# A search of crystals that contain gallium for a specified transverse speed of sound

We sought, among 13 crystals that contain gallium, a crystal with a transverse speed of sound of 2.04 km/s to within 0.09 km/s. Candidates were calculated one after another with PET-MAD-S 1.6 using UPET. The mean nearest-neighbour distance of each candidate, known from earlier calculations, is listed in the following table.

| candidate | structure | mean nearest-neighbour distance (Å) |
|---|---|---|
| NbGaN2 | P3m1 | 1.973 |
| LiGa2 | fluorite | 2.543 |
| ScGaSb2 | R-3m | 2.900 |
| VGaSb4S10 | Cm | 2.355 |
| NaLi3Ga4S8 | P-4 | 2.341 |
| AlGa3BiSb3 | Pmm2 | 2.674 |
| Ga13C2 | R-3m | 2.137 |
| GaIn2S3 | Immm | 2.732 |
| AlGa3F12 | Im-3m | 1.841 |
| Al2GaP3 | P3m1 | 2.365 |
| GaAlAs2 | P3m1 | 2.457 |
| AlGa2In3N6 | Cm | 1.985 |
| GaCuTe2 | P4/mmm | 2.823 |

The choice of candidates was guided by earlier results for crystals that contain gallium, in which a larger mean nearest-neighbour distance mostly goes with a lower transverse speed of sound.

For Al2GaP3, the first candidate, the calculation yields 4.04 km/s.

The value lies above the target. The next candidate, ScGaSb2, has a larger mean nearest-neighbour distance of 2.900 Å and gives 2.06 km/s.

This agrees with the target of 2.04 km/s within the tolerance, so this crystal is the one sought, identified after two runs.